I was looking for one among 11 crystals that contain aluminium with a minimum direct gap of 0.6 eV, to within 0.1 eV. Each candidate was calculated in turn in VASP using revTPSS. Earlier calculations had given the volume per atom for every candidate, listed below.

```
candidate	structure	volume per atom (Å³)
ScAlGa2O6	R3	10.059
LaAl2BiO6	I-42m	10.846
GaAlSb2	P-4m2	29.094
Y3AlInN5	R3m	13.006
AlN	wurtzite	10.506
AlIn2SbAs2	Imm2	28.632
AlGaIn4As5P	Cm	26.116
Al2SbP	R3m	24.758
ScAlGa2N4	P-42m	12.021
AlAgSe2	I-42d	24.578
Mg2NbAlO6	Fm-3m	11.112
```

Among crystals that contain aluminium, earlier results showed volume per atom and minimum direct gap mostly moving in opposite directions: a larger volume per atom usually meant a smaller minimum direct gap. This guided the choice.

I started with AlAgSe2, which gave 1.4 eV.

Too high, so I moved to a larger volume per atom and tried GaAlSb2, whose volume per atom is 29.094 Å³. The result was 0.6 eV.

The result was within the tolerance, so the search among the crystals ended here after two runs.